Search over pressure for a given lattice parameter a of WMoP2I2 (P-6m2)

For WMoP2I2 (P-6m2), the pressure is sought at which the lattice parameter a equals 3.3258 Å within 0.0030 Å. The search uses PBE+D3(BJ) as implemented in GPAW. Calculations can be run only at the following settings: 0, 1, 2, 3 and 4 GPa.

A first calculation at 0 GPa returns 3.3618 Å. The value so far is too high. Since pressure usually shortens the lattice parameters, the next setting lies on the side this indicates, and 1 GPa gives 3.3458 Å.

A straight line through the last two runs reaches the target at about 2.2 GPa. The nearest available setting is 2 GPa, which gives 3.3310 Å. The step helped but fell short, and so 3 GPa, beyond it, is tried next. It gives 3.3171 Å. No setting meets the tolerance. The target of 3.3258 Å lies between the results for the neighbouring settings 2 GPa and 3 GPa, but neither is close enough. The nearer is 2 GPa, at 3.3310 Å. A straight line between the two results reaches the target at about 2.4 GPa.